The aim here is to find at which biaxial strain in the (10-10) plane the density of CoCu (WC type) comes to 8.681 g/cm³, within 0.010 g/cm³. I answer this with MEAM calculations in LAMMPS. Calculations can be carried out only at the following settings: -1.6, -0.8, 0, +0.8 and +1.6 %.

The first run, at 0 %, gave 8.757 g/cm³. It is known that stretching a crystal usually lowers its density. As my value so far was too high, I moved to +1.6 %, where the calculation gave 8.618 g/cm³.

The last two runs, joined by a straight line, point to about +0.87 %. At +0.8 %, the closest available setting, I obtained 8.688 g/cm³. This lies within the tolerance around the target of 8.681 g/cm³, so I ended the search after three runs.

For reference, I give every run in the following table, in the order in which it was performed.

```
strain (%)  density (g/cm³)
0                     8.757
1.6                   8.618
0.8                   8.688
```